The target is a volume per atom of 14.714 Å³ for Sc2V2CuPt (P4/mmm), with a tolerance of 0.060 Å³. We vary the pressure and calculate each setting with PBEsol in VASP. Keep in mind that calculations can be run only at 0, 4, 8 and 12 GPa, so the answer has to be one of these settings.

The search begins at 0 GPa, with a result of 15.956 Å³. The result so far is too high, and pressure lowers the volume per atom. On that basis the search continues with 4 GPa, which returns 15.494 Å³. A linear estimate from the last two runs puts the target near 10.8 GPa. We run at 12 GPa, the closest setting available, and get 14.737 Å³. The run at 12 GPa, with 14.737 Å³, is within tolerance, so 12 GPa is the answer. In total we needed three runs.